### A computational search of crystals that contain selenium for a specified effective electron mass

The effective electron mass is to be calculated, candidate by candidate, for 14 crystals that contain selenium until one matches 0.192 mₑ within 0.006 mₑ. All runs use PBE+D3(BJ) in GPAW 26.7.0. The crystal structures were relaxed beforehand with PBEsol. Previous calculations provide the following values of minimum direct gap for the candidates:

```
candidate    structure  minimum direct gap (eV)
GeSnSe4            I-4                     1.23
Zn2Cd2TeSe3       P3m1                     0.61
Mg6Cd2Se3S5       P3m1                     1.43
MgZn3Se4         I-42m                     1.65
Ga2CdSe4           I-4                     1.49
Zn2TeSe           P3m1                     0.62
Zn3CdTe3Se        P3m1                     0.31
MgZnCd2Se4        Amm2                     1.09
Cd2SeS           P-4m2                     0.80
Al2Ag2SeS3          C2                     1.73
ZnCd3Se4          P3m1                     0.67
Zn3Se2S           P3m1                     1.45
CdSe          wurtzite                     0.65
In4TeSeS2           Pm                     1.18
```

For crystals that contain selenium, a larger effective electron mass has mostly been found together with a larger minimum direct gap, and the selection relies on this.

We start with Zn3CdTe3Se, which gives 0.086 mₑ. The result falls short of the target. We turn to MgZnCd2Se4, whose minimum direct gap is larger at 1.09 eV, and obtain 0.101 mₑ. The value is too low. Next comes Al2Ag2SeS3, with a larger minimum direct gap of 1.73 eV, giving 0.196 mₑ. This crystal meets the target of 0.192 mₑ within the tolerance, so the search stops here.